## Searching for a wanted band gap across crystals of space group I4/mmm that contain oxygen

We have 9 crystals of space group I4/mmm that contain oxygen, and we want to find one with a band gap of 2.4 eV, within 0.1 eV. The band gap is calculated with TASK in VASP, one candidate at a time. Before these calculations, the crystal structures had been relaxed with r2SCAN.

To guide the search, we can use the mean atomic mass, which is known for all candidates. Here it is:

```
candidate	mean atomic mass (u)
Ba2PdPbO4	82
Mg4Bi2O	76
Ba3PdO4	73
Ba2SnO4	65
Sr2TiO4	41
Ca4Bi2O	85
Pb4Bi2O	180
Cd4Bi2O	126
Ti3Bi4O12	62
```

Earlier calculations on crystals of space group I4/mmm that contain oxygen show a trend that guides our choice: crystals of this kind with a higher mean atomic mass mostly have a smaller band gap. We start with Sr2TiO4, whose band gap comes out as 2.9 eV. To bring the value down, a crystal with a higher mean atomic mass is needed. Ti3Bi4O12, with a mean atomic mass of 62 u, gives 2.4 eV. This falls within the tolerance, so the search is complete after two runs, and this crystal is our answer.